The question is at which share of Rb replaced by K the lattice parameter c of RbTiPBr2 (P-6m2) comes to 9.231 Å, within 0.020 Å. It was answered by calculations with PBEsol using GPAW. Results can be obtained at 0, 33.3, 66.7 and 100 %, and at no other settings.

At 33.3 %, the first calculation yielded 9.439 Å. As the value was too high and the direction of change was not yet known, a second run was made at 66.7 %. It gave 9.319 Å. A linear estimate from the last two runs places the target near 91 %. The run was made at 100 %, the closest setting available, and gave 9.223 Å. The target of 9.231 Å was thus met within the tolerance, and no further runs were made.